The target is a band gap of 1.840 eV for CsPbBr3 (cubic perovskite), with a tolerance of 0.020 eV, and the setting to be varied is the share of Br replaced by Cl. The calculations are done with PBEsol in VASP. It should be kept in mind that the runs are restricted to the settings 0, 33.3, 50, 83.3 and 100 %.

At 83.3 %, the first run gives a value of 1.675 eV. This falls short of the target. To learn which way the setting has to go, a second run is made at 33.3 %, giving 1.470 eV. The direction of the last step was wrong, and so the next setting is taken on the other side. At 100 %, the calculation gives 1.831 eV. This meets the target: at 100 % the result is 1.831 eV, close enough to 1.840 eV. The search took three runs.